For WMoN2 (Pmm2), which strain along [100] under uniaxial stress gives a volume per atom of 10.387 Å³, within 0.008 Å³? We answer this with calculations in VASP, using PBE. Runs are possible at -1.5, -0.75, 0, +0.75 and +1.5 % and at no other settings.

A first calculation at 0 % yields 10.301 Å³.

As things stand the result is too low. We know that stretching a crystal usually gives it more volume, and this points towards +1.5 %. That setting gives 10.383 Å³. This is within the tolerance of the target, and the search is complete.